## Searching crystals of space group P-43m that contain iodine for a chosen bulk modulus

The goal was to find, among 8 crystals of space group P-43m that contain iodine, a crystal with a bulk modulus of 25.63 GPa, give or take 1.00 GPa. Candidates were calculated one by one with PBEsol in VASP 6.6.1. For each candidate, the mean nearest-neighbour distance was known from previous calculations. These values are collected in the following table.

```
candidate	mean nearest-neighbour distance (Å)
Cu4I3Cl	2.43
Cu3AgI4	2.61
Cu4ICl3	2.34
Cu4I3Br	2.50
NaAg3I4	2.83
Na3LiI4	2.88
CuAg3I4	2.66
Cu4IBr3	2.45
```

Earlier results for crystals of space group P-43m that contain iodine showed that those with a larger mean nearest-neighbour distance mostly had a lower bulk modulus, and this guided the choice. The calculation for Cu4I3Cl, the first candidate, gave 50.61 GPa. The value was too high, pointing to a larger mean nearest-neighbour distance. The next candidate, CuAg3I4 with 2.66 Å, gave 37.44 GPa. Joining the last two results with a straight line suggested a mean nearest-neighbour distance near 2.87 Å. Na3LiI4, at 2.88 Å, was the nearest remaining choice and gave 12.31 GPa. Too low, and the search moved to a smaller mean nearest-neighbour distance, choosing NaAg3I4 (2.83 Å), which gave 25.65 GPa. This crystal met the target, and the search ended there.